A search by effective electron mass among crystals that contain silicon

We search 14 crystals that contain silicon for an effective electron mass of 0.41 mₑ, within 0.02 mₑ. The calculations use mBJ in VASP 6.6.1. One candidate is done at a time. The atomic positions and cells were relaxed with PBEsol before this step. The table lists the band gap of each candidate. The values come from earlier calculations.

```
candidate      structure  band gap (eV)
Si5SnC6               Cm          1.814
SiSn3O8               P2          3.123
HfSi2Ge4SnO16       C2/m          3.917
Zn4SiGeO8           P3m1          4.127
SiGe2PbN4O2           P1          2.747
ScInSi2O7           C2/c          5.798
Hf2SiGeO8           Cmm2          4.719
HfSi2SnO8           Imm2          4.664
In2Si2O7            C2/m          5.074
ZrSiGePbO8            P2          2.717
Zr2TiSiO8          I-4m2          4.545
SiGeSn2O8             C2          4.794
SiGe3O8              R-3          3.227
ZnHgSiSe2S2          P-4          1.945
```

Earlier data on crystals that contain silicon help here. Those with a larger band gap tend to have a larger effective electron mass. So the band gap points to the next candidate.

Start with ScInSi2O7. Result: 0.69 mₑ. Too high. Next comes a crystal with a smaller band gap, In2Si2O7 (5.074 eV). Result: 0.45 mₑ. Draw a straight line through the last two results. The target falls at a band gap of roughly 4.953 eV. Next: SiGeSn2O8, with 4.794 eV. It gives 0.65 mₑ. With SiGeSn2O8 the result got worse, not better. So the band gap is not the whole story. The search continues. Since the result is too high, the next candidate has a smaller band gap. This is Zn4SiGeO8, with 4.127 eV. Its result: 0.41 mₑ. That is close enough to 0.41 mₑ. This crystal is the answer.